**Selecting among crystals of three elements by density**

Goal: a density of 5.201 g/cm³, within 0.200 g/cm³, among 10 crystals of three elements. Candidates are run singly with LDA in Quantum ESPRESSO 7.5. Each candidate's mean atomic mass is known in advance:

| candidate | structure | mean atomic mass (u) |
|---|---|---|
| Al4AsP3 | P-43m | 34.47 |
| ZrMoN2 | P-6m2 | 53.80 |
| SrGa2H2 | P-3m1 | 45.82 |
| GeSn5N8 | Pm | 55.59 |
| Al2AsP | P3m1 | 39.96 |
| Mg2TiO4 | P4_122 | 22.92 |
| Al2PN | P-4m2 | 24.74 |
| HfCoSi | half-Heusler | 88.50 |
| K3Li5S4 | P-43m | 23.35 |
| Mn3GaN | Pm-3m | 49.71 |

The choice is guided by earlier results for crystals of three elements: where the mean atomic mass is higher, the density is mostly higher as well. Candidate one, Al2PN, yields 2.844 g/cm³. The value is too low. Al2AsP, whose mean atomic mass is higher at 39.96 u, gives 3.133 g/cm³. GeSn5N8 follows, chosen for its higher mean atomic mass of 55.59 u. Result: 6.034 g/cm³. The last two results, joined by a straight line, point to a mean atomic mass of about 51.10 u. Next is Mn3GaN (49.71 u): 8.221 g/cm³. Mn3GaN does not follow the rule of thumb. Its result moved away from the target, so mean atomic mass alone does not decide. To bring the value down, SrGa2H2 (mean atomic mass 45.82 u, so lower) is tried: 5.281 g/cm³. The target is met within the tolerance, and this crystal ends the search.